The maximum atomic spin moment of Ti4Al3CoCu8 (P4/mmm) as a function of pressure

For Ti4Al3CoCu8 (P4/mmm), the task is to locate the pressure that gives a maximum atomic spin moment of 1.168 μB, with a tolerance of 0.008 μB. The runs are done with PBEsol in the unnamed code. Runs exist for 0, 4, 8, 12 and 16 GPa and for no other settings, so the question has to be answered on this grid.

Our first run is at 8 GPa. It gives 1.203 μB.

That is too high, and a single run does not show which way to move, so a second run follows at 12 GPa. It gives 1.167 μB.

This agrees with the target within the tolerance, which concludes the search.

By interpolation between the runs, exactly 1.168 μB corresponds to about 11.89 GPa.